I search for the biaxial strain in the (100) plane at which the band gap of InAu7O4 (C2/m) comes to 0.438 eV, accepting a deviation of 0.009 eV. Each run is a PW91 calculation in Quantum ESPRESSO. The geometries come from a prior relaxation with PBE. For the calculations, I am limited to 0, +1, +2 and +3 %.

I start at 0 %, which gives 0.295 eV.

I began with the setting at the end of the range. The value there is too low, so the remaining candidates all lie on one side, and I continue with +2 %, which gives 0.436 eV. With this I have met the target of 0.438 eV after two runs.